**A search through arsenic-doped crystals for a wanted maximum gap near the Fermi level**

To find the crystal among 8 arsenic-doped crystals whose maximum gap near the Fermi level is 0.5 eV, within 0.1 eV, the candidates were calculated one by one with VASP at the PBE level.

The table below gives the change in volume per atom for each candidate, taken from earlier calculations.

| candidate | crystal structure | defect | change in volume (%) |
|---|---|---|---|
| AlGa2N3 | P3m1 | As-doped, cell of 36 atoms | 4.750 |
| Mg2Zn4SeS5 | P3m1 | As-doped, cell of 36 atoms | 1.102 |
| LaCuSeO | P4/nmm | As-doped, cell of 32 atoms | 0.233 |
| LiScS2 | P3m1 | As-doped, cell of 36 atoms | -0.030 |
| RbLuSe2 | R-3m | As-doped, cell of 28 atoms | 0.471 |
| ScPO4 | I4_1/amd | As-doped, cell of 36 atoms | 1.978 |
| CdS | I-4m2 | As-doped, −0.5% biaxial strain in the (001) plane, cell of 32 atoms | 0.644 |
| AlGaIn4P6 | Pm | As-doped, cell of 24 atoms | 0.968 |

Previous results for arsenic-doped crystals reveal a tendency for a larger change in volume per atom to accompany a larger maximum gap near the Fermi level, and the candidates were chosen with this in mind. The first calculation was done for As-doped RbLuSe2, and the result is 1.7 eV. As this is too high, a crystal with a smaller change in volume per atom was needed, so As-doped LiScS2 (change in volume per atom of -0.030 %) came next and gave 0.5 eV. As this falls within the allowed deviation from 0.5 eV, this crystal is the one that was sought, and the search stopped here.